For NbC (rock salt), the pressure is sought at which the lattice parameter a equals 4.4366 Å to within 0.0010 Å. Each run uses PBEsol in GPAW. Calculations are available only at 0, 1.5, 3 and 4.5 GPa.

The first run, at 0 GPa, gives 4.4430 Å. Given that pressure usually shortens the lattice parameters and that the present value is too high, the next run uses 1.5 GPa. Its result is 4.4362 Å. With this result inside the tolerance, the search is complete after two runs. Interpolation between the runs places exactly 4.4366 Å at about 1.41 GPa.